Tuning the density of AlGa3O6 (Cm) by pressure

At which pressure does the density of AlGa3O6 (Cm) reach 5.355 g/cm³, within 0.010 g/cm³? Calculations with PBE in Quantum ESPRESSO answer this. Calculations can be done at 0, 2.5, 5, 7.5 and 10 GPa and at no other setting.

The first run, at 10 GPa, gives 5.503 g/cm³. It is known that pressure raises the density. With the current value too high, the search continues at 7.5 GPa, which yields 5.433 g/cm³.

A straight line through the last two runs reaches the target at about 4.7 GPa. The nearest setting available is 5 GPa, which gives 5.360 g/cm³. This is within the tolerance, and the search ends.

Every run described above is included in the table below, which keeps the order in which the runs were made.

```
pressure (GPa)  density (g/cm³)
10                        5.503
7.5                       5.433
5                         5.360
```